A step-by-step screen of crystals that contain antimony for a wanted shear modulus

Here we search among 13 crystals that contain antimony for a crystal with a shear modulus of 19.02 GPa, give or take 1.00 GPa. Each candidate is calculated separately with SevenNet-l3i5 in SevenNet. For each candidate we also know the mean nearest-neighbour distance from previous calculations. These values are collected in the following table.

| candidate | structure | mean nearest-neighbour distance (Å) |
|---|---|---|
| Zn3GaNi3Sb | Amm2 | 2.55 |
| Al3Ga2Sb2P3 | R3m | 2.44 |
| Al2GaInSbP3 | P1 | 2.44 |
| In5BiSb4 | R3m | 2.89 |
| Na3TaSb2O9 | P-3m1 | 2.14 |
| AlGa2In5Sb5P3 | Pm | 2.60 |
| Al5In2Sb7 | I-4m2 | 2.73 |
| K2NaSbS4 | I-42m | 2.66 |
| GaCoCuSb | Pmc2_1 | 2.47 |
| AlGa5SbN5 | Cm | 1.99 |
| InB4Sb5 | Cm | 2.33 |
| LaAlNiSb | Pmn2_1 | 2.69 |
| CdSiSb2 | I-42d | 2.68 |

To choose among the candidates, we rely on earlier results for crystals that contain antimony. In those, a larger mean nearest-neighbour distance has mostly been accompanied by a lower shear modulus. Our first choice is Al3Ga2Sb2P3. Its shear modulus turns out to be 31.51 GPa. The result is too high. Following our rule, we turn to Zn3GaNi3Sb, which has a larger mean nearest-neighbour distance of 2.55 Å, and obtain 23.06 GPa. Estimate by straight line: mean nearest-neighbour distance ≈ 2.60 Å. Next AlGa2In5Sb5P3 (2.60 Å): 19.50 GPa. That is close enough to 19.02 GPa, which makes this crystal the one we wanted. We needed three runs to find it.